At what pressure does the change in volume per atom of Pb5Te4S (I4/mmm) come to -1.20 %, within 0.20 %? To answer this, we carried out PBE calculations with CP2K 2026.2. Runs could be performed only at 0.5, 1, 1.5 and 2 GPa.

Starting at 1.5 GPa, we obtain -3.35 %. The result is too low, but with only one point the direction of change is unknown. A second run at 2 GPa gives -4.34 %. A straight line through the last two runs reaches the target at about 0.41 GPa. The nearest available setting is 0.5 GPa, which gives -1.19 %. That result lies within the tolerance, so the search stops after three runs.